**Target Young's modulus among crystals that contain palladium**

This record asks which of 8 crystals that contain palladium has a Young's modulus of 175.57 GPa, to within 7.00 GPa. The Young's modulus is calculated for one candidate at a time with WC in SIESTA 5.4.2.

Values of formation energy from earlier calculations are listed for every candidate below.

| candidate | structure | formation energy (eV/atom) |
|---|---|---|
| Pd3Ru | Cu3Au type | 0.202 |
| LiPd | R-3m | -0.414 |
| Ni3Pd | Cu3Au type | 0.043 |
| Pd3Pt | Cu3Au type | -0.020 |
| LiPdSn2 | Heusler | -0.399 |
| LiPd | WC type | -0.418 |
| PdPt3 | Cu3Au type | -0.024 |
| LiPd | CsCl type | -0.390 |

Earlier results for crystals that contain palladium show that those with a higher formation energy mostly have a higher Young's modulus, and this guided the choice of candidates.

Starting with Pd3Ru, the calculated Young's modulus is 257.24 GPa. To bring the value down, a candidate with a lower formation energy is needed. PdPt3, whose formation energy is -0.024 eV/atom, gives 177.71 GPa. This crystal meets the target within the tolerance, and the search finished after two runs.